From a set of 9 crystals that contain zinc, a crystal with a Young's modulus of 43 GPa, within 3 GPa, is to be found by successive r2SCAN calculations with GPAW.

Earlier calculations provide the volume per atom of every candidate, and these values are collected below.

| candidate | volume per atom (Å³) |
|---|---|
| ZnIn2Se4 (P-42m) | 27.26 |
| LiZn (Fd-3m) | 14.25 |
| ZnCd2Te3 (I-4m2) | 32.72 |
| HgZnTe2 (P-4m2) | 31.77 |
| TiZn3 (Cu3Au type) | 14.64 |
| ZrZn2 (cubic Laves) | 16.51 |
| ZnCdHg2SeS3 (Pmm2) | 24.92 |
| ZnCdSeS (P3m1) | 23.90 |
| CsZn4AsP2 (P4/mmm) | 22.05 |

Earlier results for crystals that contain zinc show that a larger volume per atom mostly goes with a lower Young's modulus, and this trend is used to guide the choice of candidates.

1. ZnCdSeS is calculated first and gives 59 GPa.
2. The result lies above the target, and the next candidate is therefore ZnIn2Se4, whose volume per atom is larger at 27.26 Å³. A value of 55 GPa is obtained.
3. As the result is too high, HgZnTe2 is calculated next, its volume per atom of 31.77 Å³ being larger. It yields 49 GPa.
4. The value exceeds the target, so a candidate with a larger volume per atom is chosen. For ZnCd2Te3 (32.72 Å³), 45 GPa is obtained.

A value of 45 GPa is obtained for ZnCd2Te3, which meets the target of 43 GPa, and the search is concluded after four runs.